**Searching among crystals of space group Imm2 for a given static permittivity**

Here the search runs over 8 crystals of space group Imm2. The aim is a static permittivity of 11.17, within 0.20, and each candidate is calculated separately with LDA in VASP.

For each candidate, the band gap is already known from previous calculations, and the table below gathers them.

```
candidate,band gap (eV)
MgZn2S3,2.47
YScInN3,1.07
Al3As2P,1.30
MgZn2Se3,1.63
MgZn2O3,1.52
P3N5,2.56
MgZn2Te3,1.55
Al4GaAs5,1.30
```

Within crystals of space group Imm2, earlier results show a larger band gap mostly paired with a lower static permittivity, and this is what guides the choice here. We begin with MgZn2Se3 and obtain 8.97. The result lies below the target. We therefore turn to a crystal with a smaller band gap, namely MgZn2Te3 (1.55 eV), and obtain 10.02. Since the value is too low, the next candidate is MgZn2O3, with a smaller band gap of 1.52 eV. Its result is 7.66. With MgZn2O3 the value moved the wrong way. The band gap guides the search, but it does not decide everything, and we carry on. Since the value is too low, the next candidate is Al3As2P, with a smaller band gap of 1.30 eV. Its result is 11.13. This crystal satisfies the search, which ends here after four runs.